The aim is to find the strain along the line at right angles to a shortest lattice vector under uniaxial stress at which MgZnPI (single layer) has a mean nearest-neighbour distance of 2.468 Å (tolerance 0.001 Å). Calculations were run with LDA in VASP. The available settings are limited to 0, +1, +2 and +3 %.

Run 1 is at 0 % and gives 2.466 Å.

The value so far is too low. Since stretching a crystal usually moves its atoms apart, the next run used +1 %, which gave 2.469 Å.

The result at +1 %, 2.469 Å, is within tolerance. In total, two runs were needed.